This search looked for a crystal among 12 crystals that contain germanium whose minimum direct gap came to 0.4 eV within 0.1 eV, calculating each candidate in turn with AM05 in VASP 6.6.1. The geometries used here came from an earlier relaxation with PBEsol.

The known values of mean atomic mass for the candidates were:

```
candidate           mean atomic mass (u)
Si7Ge (Cm)                         33.65
Si5GeN8 (Pm)                       23.22
Si5GeN8 (Cc)                       23.22
Si5GeN8 (I-4)                      23.22
SiGe (zinc blende)                 50.36
Si3Ge3N8 (R3)                      29.59
Cs2Ge2BrCl5 (Cmmm)                 66.82
Ge2TeS (Cm)                        76.23
GeSnTeSe (R3m)                     99.48
GeSe4C (C2/m)                      66.75
HfSi2GeO8 (Imm2)                   36.27
Si15Ge (Amm2)                      30.87
```

Among crystals that contain germanium, a higher mean atomic mass had mostly gone with a smaller minimum direct gap in earlier results, and the candidates were chosen accordingly.

First, GeSnTeSe was calculated, giving 0.2 eV.

Since the value was below the target, the search moved to a lower mean atomic mass with Ge2TeS, at 76.23 u, which gave 0.4 eV.

With this result, the crystal that had been sought was found after two runs.